The runs below search 13 crystals that contain zirconium for one whose effective electron mass is 0.26 mₑ, allowing 0.02 mₑ either way. Each run covers one candidate and uses PBEsol in VASP 6.6.1. Earlier calculations give the band gap for every candidate, as shown in the following table.

| candidate | structure | band gap (eV) |
|---|---|---|
| Mg4Zr2SiGeN8 | P1 | 2.640 |
| ZrSn2PbO8 | Cmm2 | 1.091 |
| Zr2Pb4Sb2O13 | Imm2 | 1.500 |
| SrZrO3 | Cmcm | 3.529 |
| ZrGeO4 | Pc | 3.547 |
| NaLaZr2O6 | P4/mmm | 3.102 |
| ZrSiSn2O8 | Cmm2 | 1.984 |
| Ba2Sr2ZrHf3O12 | P4mm | 3.454 |
| KLaZrSnO6 | I-4 | 3.786 |
| Zr3TiNi4Sn4 | P-43m | 0.474 |
| Sr2ZrHfO6 | P4/m | 3.401 |
| ZrGeO4 | I-4m2 | 3.071 |
| ZrGe3O8 | Immm | 1.579 |

Within crystals that contain zirconium, previous results show a link between the two properties: a larger band gap mostly means a larger effective electron mass. The next candidate is chosen with this in mind. First, ZrGeO4 (I-4m2) is calculated. Its effective electron mass is 0.60 mₑ. To bring the result down, the search picks a crystal with a smaller band gap: ZrSn2PbO8 (1.091 eV). It gives 0.26 mₑ. This is the crystal that was looked for, found after two runs.